This entry determines the pressure at which the lattice parameter a of BaTiO3 (Amm2) reaches 3.9777 Å, within 0.0010 Å, using PBE calculations in VASP. Of all possible settings, only 0, 3, 6 and 9 GPa are covered by calculations.

A first calculation at 0 GPa returns 3.9820 Å. So far the result is too high, and pressure usually shortens the lattice parameters. The search therefore moves to 6 GPa, which gives 3.9680 Å. On a straight line through the previous two results the target falls at about 1.8 GPa. Running at 3 GPa, the nearest setting, gives 3.9779 Å. With that, the result lies within the tolerance, and the search stops after three runs.

The runs described above are listed below in the order in which they were made.

| pressure (GPa) | a (Å) |
|---|---|
| 0 | 3.9820 |
| 6 | 3.9680 |
| 3 | 3.9779 |